Solution sheet: biaxial strain in the (001) plane and the in-plane stress of GeBiSbTe4 (C2/m)

At which biaxial strain in the (001) plane does the in-plane stress of GeBiSbTe4 (C2/m) reach 0.6 GPa, within 0.1 GPa? Calculations with PBE in VASP 6.6.1 answer this. We can run the calculation at -2, -1, +1 and +2 % only.

The calculation at -1 % comes first. It gives -0.7 GPa. The result is too low. Recall that more stretching needs more tensile stress. We therefore try +1 % and get 0.7 GPa. That is close enough. The search took two runs.